For FeCuC2O6 (R-3), we search for the biaxial strain in the (0001) plane that yields a volume per atom of 9.60 Å³ within 0.01 Å³, running PBE calculations in the unnamed plane-wave code. We restrict the runs to -2.25, -1.5, -0.75 and 0 %, and no intermediate settings are computed.

The search starts at -0.75 %, where the result is 9.74 Å³. The search now has a value that is too high. Because stretching a crystal usually gives it more volume, it turns to -2.25 %, and this run produces 9.60 Å³. This meets the target of 9.60 Å³ within the tolerance, so no further runs are needed.